Pressure as a handle on the lattice parameter c of YMgScO4 (Aem2)

In this exercise, the pressure is varied until the lattice parameter c of YMgScO4 (Aem2) lies within 0.02 Å of 11.28 Å. The lattice parameter c is calculated with r2SCAN in the unnamed code. You may choose from 0, 3, 6 and 12 GPa, and no other settings are possible.

Starting at 12 GPa, the result is 10.94 Å. So far the result is too low, and it is known that pressure usually shortens the lattice parameters. The search therefore continues with 6 GPa and obtains 11.08 Å. Drawing a straight line through the last two results gives an estimate of about −2.6 GPa. We run at 0 GPa, the nearest available setting, and get 11.28 Å. This result lies within the tolerance, and the search ends here.